# Exercise: finding a target effective hole mass among crystals of three elements

The task is to find, among 15 crystals of three elements, one with an effective hole mass of 0.37 mₑ within 0.05 mₑ. Candidates are calculated one after another using r2SCAN in VASP 6.6.1. Earlier calculations have already provided the band gap for all the candidates, which are listed here.

\begin{tabular}{lrr}
\hline
candidate & structure & band gap (eV) \\
\hline
CaP2C & R-3m & 0.9 \\
Na3NbS4 & I-43m & 2.1 \\
BiSeBr & Pnma & 1.9 \\
KIrS2 & P-3m1 & 1.6 \\
K5NaSe3 & P-62m & 1.6 \\
LuTaO4 & Cmmm & 3.2 \\
LaYO3 & R-3c & 4.9 \\
Ba4PdO6 & R-3c & 1.6 \\
CdHgS2 & R3m & 0.5 \\
GaInN2 & Pmc2\_1 & 0.8 \\
Al3InP4 & Amm2 & 1.7 \\
Al5Ga3Sb8 & Cm & 0.8 \\
CdSnS2 & P-4m2 & 0.9 \\
AlGaO3 & R32 & 4.9 \\
Mg3Te2Se & C2/m & 1.0 \\
\hline
\end{tabular}

Previous work on crystals of three elements shows that a larger band gap mostly comes with a larger effective hole mass, which gives us a sensible order in which to try the candidates.

1. The search begins with BiSeBr, for which the result is 1.41 mₑ.
2. This is too high, so the next candidate should have a smaller band gap: CdHgS2, with 0.5 eV. It gives 0.18 mₑ.
3. Too low. A larger band gap should help, so CaP2C is next, with a band gap of 0.9 eV. It gives 0.28 mₑ.
4. This is too low, so the next candidate should have a larger band gap: Mg3Te2Se, with 1.0 eV. It gives 0.36 mₑ.

This is the crystal we were looking for, so the search stops here.